**How the biaxial strain in the (010) plane can bring NaLiIr2O4 (P2/m) to a wanted strain normal to the plane**

Using Quantum ESPRESSO with PBE, runs at several settings were made to find the biaxial strain in the (010) plane at which the strain normal to the plane of NaLiIr2O4 (P2/m) is 1.035 %, within 0.100 %. Only the settings -2.4, -1.2, +1.2 and +2.4 % were available for the runs.

At +2.4 %, the first calculation gives −1.452 %. Physics gives a clear hint here: a crystal that is stretched in a plane usually gets thinner across it. With the value too low, the next setting to try was +1.2 %, and it produced −0.714 %. According to a straight line through the last two points, the target lies at about −1.6 %. The nearest setting that can be used is −1.2 %, which gives 0.681 %. Since the last change moved the value the right way but not far enough, I went further to −2.4 %, where the result is 1.339 %. Neither −2.4 % nor −1.2 % meets the tolerance, although the target of 1.035 % lies between their results and the two settings are neighbours. The closest result is 1.339 %, from −2.4 %. Drawing a straight line between both results gives about −1.8 % for the target.